### Search over biaxial strain in the (001) plane for a target volume per atom in HfTiSi2Ge2 (C2)

Using PBEsol in VASP, we searched for the biaxial strain in the (001) plane that brings the volume per atom of HfTiSi2Ge2 (C2) to 16.10 Å³, with a tolerance of 0.06 Å³. Our runs are restricted to -1.2, 0, +1.2 and +2.4 %, which means any answer must come from among these points.

The first run, at +2.4 %, gave 16.25 Å³. The value obtained so far was too high, and since stretching a crystal usually gives it more volume, the search moved to 0 %, which gave 15.61 Å³. The results at 0 % and +2.4 % lie on either side of the target, so we continued at +1.2 %, between them, obtaining 15.93 Å³. The settings +1.2 % and +2.4 % are neighbours, and the target of 16.10 Å³ lies between their results, yet both miss it by more than the tolerance allows. The closest result came from +2.4 %, at 16.25 Å³, and a linear interpolation suggests the target would be reached at about +1.8 %.